The transverse strain of Y3TaO7 (C222_1) should come to -0.606 %, within 0.060 %. The strain along [010] under uniaxial stress that achieves this is sought with CHGNet 0.3.0 in the chgnet package. The available settings are -2, -1, +1 and +2 %, and nothing in between can be run.

A first calculation at -1 % returns 0.312 %.

Because a crystal that is stretched in one direction usually shrinks across it, a value that is too high calls for a move toward +1 %. There the result is -0.316 %.

A straight line through the last two runs reaches the target near +1.9 %. The nearest available setting is +2 %, which gives -0.590 %.

This lies within the tolerance. Done in three runs.

For reference, the runs in the order they were carried out:

```
strain (%)	transverse strain (%)
-1	0.312
1	-0.316
2	-0.590
```